Search among crystals that contain scandium for a wanted volume per atom

The question was which of 12 crystals that contain scandium would give a volume per atom of 13.67 Å³, with a tolerance of 0.50 Å³. Candidates were calculated one after the other with SevenNet-l3i5 in SevenNet.

For all candidates, the mean atomic mass was available in advance, as listed in the following table.

| candidate | mean atomic mass (u) |
|---|---|
| ScFeCo (Imma) | 53 |
| Sc2Ge3Te3Se3 (C2/m) | 84 |
| ScNi2 (cubic Laves) | 54 |
| BaLiScTeO6 (F-43m) | 41 |
| MgSc2ZnAl2O8 (Imm2) | 26 |
| ScTaPb2S6 (Fm-3m) | 83 |
| Y2Sc3AlN6 (P3m1) | 35 |
| ScRu (CsCl type) | 73 |
| YSc2N3 (P2/m) | 37 |
| Sc3Ti2N3O4 (I-4m2) | 28 |
| MgScHC (P4/mmm) | 21 |
| ScIn3Fe2S8 (R-3m) | 54 |

Earlier results for crystals that contain scandium showed that those with a higher mean atomic mass mostly had a larger volume per atom, and this guided the choice of candidates. ScTaPb2S6 was taken first, and its volume per atom came out at 23.73 Å³. Because the last result was too high, YSc2N3, with a lower mean atomic mass of 37 u, was calculated next and gave 12.70 Å³. A straight line through the last two results put the target at a mean atomic mass of about 41 u. Of the candidates left, BaLiScTeO6 came nearest, at 41 u, and it gave 12.60 Å³. Against expectation from the rule of thumb, the value for BaLiScTeO6 moved away from the target, so other factors besides mean atomic mass played a part. The search was continued. With the result too low, we chose ScFeCo, whose mean atomic mass of 53 u was higher. Its calculation gave 13.68 Å³. This crystal met the requirement, and no further candidates were checked.